**Selecting from crystals of space group R-3m by density**

We have 8 crystals of space group R-3m and want one with a density of 6.05 g/cm³, within 0.20 g/cm³. The density is calculated for one candidate at a time, with PBE using CP2K.

For each candidate we already know the mean atomic mass, as the following table shows.

```
candidate,mean atomic mass (u)
Ta2SiC,100
Nb2SiC,56
ZrVC2,42
TiMo,72
V2SiC,35
Al2Ni3P,44
Ga5Co2Ru3,77
MgAg,66
```

Since earlier results for crystals of space group R-3m show that a higher mean atomic mass mostly goes with a higher density, we can use the mean atomic mass to guide the choice. The first candidate is TiMo, with a density of 7.32 g/cm³. This is above the target. A lower mean atomic mass should help. Nb2SiC has a mean atomic mass of 56 u, and its result is 6.52 g/cm³. A straight line through the last two results puts the target at a mean atomic mass of about 47 u. Of the remaining candidates, Al2Ni3P comes nearest, with 44 u, and gives 5.91 g/cm³. This crystal therefore meets the target, and the search stops after three runs.